The question addressed here is at which share of Hg replaced by Zn the maximum zone-centre vibration frequency of CdHg3S4 (P-43m) reaches 290.4 cm⁻¹, within 2.0 cm⁻¹, and it is answered by PBE calculations in GPAW. Calculations are available only at 0, 33.3, 66.7 and 100 %, so the answer can be given only in terms of these settings.

The first run, at 100 %, gives 306.8 cm⁻¹. With the first run at one end of the range producing a value that was too high, only settings lying on one side were left to examine. Of these, 33.3 % came next, and the result was 280.2 cm⁻¹.

The last two runs, joined by a straight line, suggest that the target lies at about 59 %. The next run therefore uses 66.7 %, the nearest setting available, and gives 289.2 cm⁻¹. This falls within the tolerance around the target of 290.4 cm⁻¹, so the search closes after three runs.

The runs described above are collected in the table below, in the order in which they were carried out.

```
share replaced (%)  max. vibration at Γ (cm⁻¹)
100                                      306.8
33.3                                     280.2
66.7                                     289.2
```